Question: which of 13 silicon-doped crystals has a maximum gap near the Fermi level of 2.1 eV, within 0.1 eV? The maximum gap near the Fermi level is calculated with r2SCAN in VASP, one candidate at a time. Known distance to the site's neighbours, taken from earlier calculations, per candidate:

```
candidate	crystal structure	defect	mean distance to neighbours (Å)
B4PN3	Cm	Si-doped, cell of 32 atoms	1.72
Sc3AlN4	R-3m	Si-doped, cell of 32 atoms	2.04
In4SbAsP2	P-42m	Si-doped, cell of 32 atoms	2.55
Al2In2AsP3	Pm	Si-doped, cell of 32 atoms	2.48
SrMg2N2	P4mm	Si-doped, cell of 40 atoms	2.72
CaBi2O4	Imma	Si-doped, cell of 28 atoms	1.68
Al3Ga2Sb5	R3m	Si-doped, cell of 30 atoms	2.66
AlBN2	P3m1	Si-doped, cell of 36 atoms	1.76
Sr3P4	Fdd2	Si-doped, cell of 28 atoms	2.27
CuBS2	I-42d	Si-doped, cell of 32 atoms	2.15
AlIn3P4	P-43m	Si-doped, cell of 32 atoms	2.31
Al3Sb2As	P3m1	Si-doped, cell of 36 atoms	2.43
AlPO4	C222_1	Si-doped, cell of 24 atoms	1.62
```

For silicon-doped crystals, earlier results indicate that the maximum gap near the Fermi level is mostly smaller where the distance to the site's neighbours is larger. The search uses this to decide which candidate to try.

Si-doped Al3Ga2Sb5 is calculated first. It gives 0.5 eV.

That is too low. So the next candidate has a smaller distance to the site's neighbours: Si-doped AlIn3P4, with 2.31 Å. It gives 1.5 eV.

A linear estimate from the last two results gives a distance to the site's neighbours of about 2.10 Å. The nearest candidate left is Si-doped CuBS2 (2.15 Å). Result: 1.9 eV.

By a straight line through the two latest results, the target lies near a distance to the site's neighbours of 2.07 Å. Si-doped Sc3AlN4 is closest among the rest, at 2.04 Å, and gives 0.6 eV.

Si-doped Sc3AlN4 goes against the rule of thumb. Its result is further from the target. The distance to the site's neighbours alone does not decide. The search continues. To raise the value, we pick a crystal with a smaller distance to the site's neighbours, Si-doped CaBi2O4 at 1.68 Å. It gives 2.1 eV.

This is the one that was looked for, with the target of 2.1 eV met.